Screening crystals of space group P-4m2 for a prescribed Debye temperature

The question to be answered is which of 11 crystals of space group P-4m2 has a Debye temperature of 742 K, within 8 K. The Debye temperature is calculated for one candidate at a time with MACE-MPA-0 in MACE 0.3.16. The volume per atom of each candidate is known from earlier calculations and is listed in the table below.

| candidate | volume per atom (Å³) |
|---|---|
| TaNb2Co8Mo | 12.601 |
| GaInAs2 | 26.681 |
| Ga2SbAs | 26.723 |
| Cs2K3NaTeO2 | 36.076 |
| Al2SbAs | 26.355 |
| Ta5NbSb2 | 18.551 |
| In2SbAs | 32.837 |
| InAlSb2 | 32.816 |
| AlInB2N4 | 9.150 |
| MgHgS2 | 25.094 |
| FeCo3Pt4 | 13.687 |

Earlier results for crystals of space group P-4m2 show that those with a larger volume per atom mostly have a lower Debye temperature. This is used to guide the choice of the next candidate. The first candidate is InAlSb2, and its Debye temperature is found to be 212 K. As the result is too low, AlInB2N4 is taken next, its volume per atom of 9.150 Å³ being smaller. The calculation gives 746 K. This result is within the tolerance of the target, so the search among the crystals is complete.